## Steering KLaSn2O6 (P4/mmm) towards a target minimum direct gap through the strain along [001] under uniaxial stress

The question is simple: for which strain along [001] under uniaxial stress does the minimum direct gap of KLaSn2O6 (P4/mmm) come to 1.71 eV, within a margin of 0.02 eV? Calculations with PBE+D3(BJ) in SIESTA 5.4.2 supply the answer. Each structure had first been relaxed with PBEsol, a separate method from that used for the calculations themselves. The calculations can only be run at a fixed set of settings, however: -3, -1.5, 0, +1.5 and +3 %.

The opening run is made at 0 % and returns 1.82 eV. So far the value is too high, and with a single run there is no telling which direction helps. At -3 %, the second run gives 2.07 eV. A straight line through the last two runs reaches the target at about +1.3 %. The nearest available setting is +1.5 %, which gives 1.71 eV. The result is within the tolerance, so the search finishes after three runs.